### Search over biaxial strain in the (010) plane for a target band gap in SiSnSe4 (C2)

We run GPAW with PBEsol at several values of the biaxial strain in the (010) plane until the band gap of SiSnSe4 (C2) lies within 0.01 eV of 0.85 eV. The setup permits runs at -4.5, -3, -1.5 and 0 %. No intermediate or further settings enter the calculation.

We begin with a run at 0 %. It gives 0.95 eV.

The value from the first run is too high. That run used an extreme setting, so the search moves to the one side left open and tries -1.5 %. The result is 0.91 eV.

The value moves toward the target but falls short, so we go further, to -3 %, and obtain 0.85 eV.

This lies within the tolerance, and the search ends after three runs.